The aim is to find which of 12 crystals of space group R3m has a Fermi velocity of 1.878 ×10⁵ m/s, within 0.200 ×10⁵ m/s. The Fermi velocity is calculated for one candidate at a time with PBE in FLEUR. The calculations used crystal structures that had been relaxed beforehand with PBEsol.

The mean atomic mass is already known for each candidate and is listed in the table below.

| candidate | mean atomic mass (u) |
|---|---|
| NiCu2Ag | 73.41 |
| GeSn2C | 80.52 |
| KTiPBr | 49.46 |
| NiAgAsCl | 69.23 |
| PtPbTeS | 140.49 |
| InCuSO | 56.61 |
| TaWCN | 97.70 |
| NbCrCN | 42.73 |
| NbCrSiC | 46.25 |
| CuBiTe2 | 131.93 |
| GaCuO2 | 41.32 |
| HfTiCN | 63.09 |

The choice was guided by earlier results for crystals of space group R3m, among which those with a higher mean atomic mass mostly also have a higher Fermi velocity. For the first candidate, GeSn2C, the result is 4.319 ×10⁵ m/s. This is too high, so a crystal with a lower mean atomic mass is next: GaCuO2, whose mean atomic mass is 41.32 u. It gives 1.806 ×10⁵ m/s. The result matches the target of 1.878 ×10⁵ m/s within the tolerance, so this crystal is the one sought.